Which of 15 crystals of space group Pm has a band gap of 1.687 eV, within 0.090 eV? The band gap is calculated one candidate at a time with LDA in GPAW. Before these calculations, all structures had been relaxed with PBEsol. The mean atomic mass of each candidate is already known. It is listed below.

```
candidate      mean atomic mass (u)
Ga3InSb2As2                    89.7
NiIrSiGe                       87.9
SiGeSn2O8                      38.8
Si5SnPbC5                      43.9
ScAl2InN4                      33.7
Ga5InSb2As4                    83.9
AlGa5P6                        46.8
Al2GaInN4                      36.8
CoNi2PtSi2Ge2                  71.6
Pb6Te2Se3S                    147.3
HfTi2Pb3O9                     69.3
Ge3Sn3N8                       49.0
CoNi4Pt3Si8                    69.0
TiNiSiGe                       51.8
CaZrTiPbO6                     48.2
```

Earlier results for crystals of space group Pm show that those with a higher mean atomic mass mostly have a smaller band gap. This guides the choice.

The search begins with CoNi4Pt3Si8. The calculated band gap is 0.000 eV. To bring the value up, a crystal with a lower mean atomic mass is chosen. This is ScAl2InN4 (33.7 u), which gives 2.270 eV. A linear estimate from the last two results gives a mean atomic mass of about 42.8 u. The closest remaining candidate is Si5SnPbC5 (43.9 u), which gives 0.000 eV. A straight line through the last two results puts the target at a mean atomic mass of about 36.3 u. Of those left, Al2GaInN4 is nearest, with 36.8 u. It gives 1.723 eV. This crystal matches the target. No further candidates are needed.